For Si6GeSn (R3m), the maximum zone-centre phonon frequency without LO shift should come to 454.2 cm⁻¹, within 0.6 cm⁻¹. Calculations with PBE in GPAW 26.7.0 determine the biaxial strain in the (0001) plane needed. Calculations are available only at the following settings: 0, +1.2, +2.4 and +3.6 %.

The first run, at 0 %, gives 464.1 cm⁻¹. Starting at an extreme setting gave a value above the target. The remaining candidates therefore all lie on one side, and +1.2 % is tried next. The result is 457.8 cm⁻¹.

The last two runs, joined by a straight line, point to about +1.9 %. The run at +2.4 %, the nearest setting, gives 454.4 cm⁻¹. With this value inside the tolerance, no further runs are needed.

Each run mentioned so far appears in the table below, listed in the order of calculation.

\begin{tabular}{lr}
\hline
strain (\%) & max. phonon at Γ, no LO shift (cm⁻¹) \\
\hline
0 & 464.1 \\
1.2 & 457.8 \\
2.4 & 454.4 \\
\hline
\end{tabular}